Which share of Cu replaced by Pd brings the lattice parameter c of CuRh (WC type) to 4.3796 Å, give or take 0.0200 Å? Runs with PBE in GPAW 26.7.0 settle it. The available runs cover 0, 33.3, 66.7 and 100 % and nothing in between.

At 33.3 %, the first calculation yields 4.4491 Å. That is too high, and a single run does not show which way to go, so a second run follows at 0 %. It gives 4.3380 Å. Between 0 % and 33.3 %, neighbours among the available settings, the results bracket the target of 4.3796 Å without either landing inside the tolerance. 0 % comes closest, at 4.3380 Å. Linear interpolation places the target at about 12 %.